At what strain along [001] under uniaxial stress does the band gap of GaInTl2Se4 (I-42m) come to 0.721 eV, within a tolerance of 0.008 eV? This is settled by calculations at the PBEsol level in GPAW. The geometries used here are those obtained from an earlier relaxation with PBE. Calculations are, however, available only at 0, +1.5, +3 and +4.5 %, so the answer must be drawn from these settings alone.

A first calculation at 0 % produces 0.557 eV.
At the extreme setting tried first, the value came out too low. This leaves only the settings on one side of it, and of these +3 % is the next to be tried, yielding 0.660 eV.
A linear estimate from the last two points places the target near +4.8 %, so the next run is at +4.5 %, the closest setting available. It gives 0.716 eV.
This agrees with the target of 0.721 eV to within the tolerance, and the search ends after three runs.